Setting the shortest interatomic distance of Sn (diamond) by adjustment of the biaxial strain in the plane normal to [001]

Calculations with the unnamed code, using r2SCAN, are employed to determine the biaxial strain in the plane normal to [001] at which the shortest interatomic distance of Sn (diamond) equals 2.820 Å to within 0.001 Å. Calculations are, however, available only at -2.5, -2, -1.5, -1, -0.5 and 0 %, so the answer must be drawn from these settings alone.

The calculation at -0.5 % returns 2.838 Å. Because stretching a crystal usually moves its atoms apart, a value that is too high indicates which side of the range to explore. The next run, at -1 %, yields 2.833 Å. On a linear estimate, the target should be met at approximately -2.30 %. The closest setting on offer is -2.5 %, and there the result is 2.819 Å. The target of 2.820 Å is thereby met to within the tolerance, and the search stops here.